The minimum direct gap of crystals that contain germanium and a search for a set value

There are 11 crystals that contain germanium to choose from. We want one with a minimum direct gap of 3.362 eV, give or take 0.100 eV. We calculate one candidate at a time with TASK in GPAW. The structures used here come from an earlier relaxation with PBEsol.

We already know the mean atomic mass for all candidates. The table shows these values.

| candidate | mean atomic mass (u) |
|---|---|
| TiGeO4 (Cmmm) | 31 |
| SiGe (P6_3/mmc) | 50 |
| Ge3N4 (P6_3/m) | 39 |
| Si5GeN8 (I-4) | 23 |
| GeSnO3 (cubic perovskite) | 48 |
| Si3Ge (P-6m2) | 39 |
| ZrGeO4 (Cmmm) | 38 |
| HfGe5N8 (I-4) | 47 |
| ZrGeO4 (I-4m2) | 38 |
| SiGePbN4 (I2_12_12_1) | 52 |
| TiNiGe (half-Heusler) | 60 |

I used a trend from earlier results for crystals that contain germanium. In these, a higher mean atomic mass mostly comes with a smaller minimum direct gap.

We start with ZrGeO4 (I-4m2). The result is 4.661 eV. The result is above the target. The next candidate should have a higher mean atomic mass. We choose GeSnO3, at 48 u. It gives 3.276 eV. This is within the tolerance of the target. So this is the crystal we were looking for.